Tuning the mean nearest-neighbour distance of Li2GePbS4 (I-4) by biaxial strain in the (001) plane

The goal is a mean nearest-neighbour distance of 2.3799 Å for Li2GePbS4 (I-4), within 0.0005 Å. We vary the biaxial strain in the (001) plane and calculate with SevenNet-0 in SevenNet 0.13.0. Calculations are available only at -3, -2, -1 and 0 %.

The search begins at 0 %, with a result of 2.3894 Å.
The value so far is too high. Since stretching a crystal usually moves its atoms apart, the next run uses −2 %. It gives 2.3834 Å.
A straight line through the last two runs reaches the target at about −3.2 %. The nearest available setting is −3 %. It gives 2.3801 Å.
This is within the tolerance of the target, so the search stops.